**Locating the biaxial strain in the (0001) plane that yields a desired density for Sn6S (P-31c)**

Using VASP with rev-vdW-DF2, we search for the biaxial strain in the (0001) plane that brings the density of Sn6S (P-31c) to 6.788 g/cm³ within 0.008 g/cm³. No setting other than -1, -0.5, 0, +0.5 and +1 % can be sampled.

The search begins at 0 %, with a result of 6.704 g/cm³. The value obtained so far is too low. It is known that stretching a crystal usually lowers its density, so the search moves to -1 % and obtains 6.785 g/cm³. This value falls inside the tolerance, which concludes the search.